The task is to find which of 11 crystals that contain carbon reaches a longitudinal speed of sound of 8.2 km/s ±0.1 km/s. Candidates are run one by one with MACE-MPA-0 in MACE 0.3.16. The table gives the mean atomic mass, known beforehand for all candidates.

```
candidate  structure  mean atomic mass (u)
HfNb3C4         Pmmn                 63.16
Hf3AlC2     P6_3/mmc                 97.75
Hf2AlC      P6_3/mmc                 98.99
Hf5CO4          R-3m                 96.85
Mn2ZnFeC      P4/mmm                 48.62
TiCrAlC         P3m1                 34.71
Ta3Nb2C5        C2/m                 78.87
Ge7C            Amm2                 65.05
PtSi5SnC5       P3m1                 42.86
Ta4Nb2C3          Cm                105.07
TiNbCN        P4/mmm                 41.70
```

Earlier results for crystals that contain carbon show that a higher mean atomic mass mostly goes with a lower longitudinal speed of sound, which guides the choice here.

1. Starting with PtSi5SnC5: 7.1 km/s.
2. Fell short. Next, TiCrAlC, whose mean atomic mass is lower at 34.71 u, gives 8.2 km/s.

So this one matches 8.2 km/s, and the search ends here.